This search looks for the shear strain between [001] and [110] that gives GaSb (zinc blende) a band gap of 0.642 eV, within 0.008 eV. All runs use HSE06 in VASP 6.6.1. Only a fixed set of settings is available for runs, namely 0, +1.2, +2.4 and +3.6 %.

At 0 %, the first calculation gives 0.801 eV. With the first run at one end of the range and its value too high, the remaining choices all lie on one side. Running +2.4 % gives 0.701 eV.

From a straight line through the last two points, the target should be at roughly +3.8 %. At +3.6 %, the nearest setting, we get 0.648 eV. That lands within the tolerance, so we are done after three runs.